We wanted to find the pressure at which Li2TiZnH8 (P-1) had a band gap of 0.719 eV, give or take 0.090 eV. For that we ran LAK in VASP. All the crystal structures had been relaxed beforehand with PBEsol, and those were the structures the calculations used. Only the settings 0, 5, 10 and 15 GPa are admissible for the calculations.

Our first try was at 0 GPa, which came out at 1.799 eV.

That first run, at the outermost setting, gave a value that was too high. Nothing lay past it, so we went the other way to 10 GPa, and the result was 0.278 eV.

Joining the last two results with a straight line pointed to about 7.1 GPa for the target. The run at 5 GPa, the nearest available setting, gave 0.764 eV.

This was close enough to 0.719 eV, so no further runs were needed.

To keep track, we put all of those runs into one table, in the order we ran them.

| pressure (GPa) | band gap (eV) |
|---|---|
| 0 | 1.799 |
| 10 | 0.278 |
| 5 | 0.764 |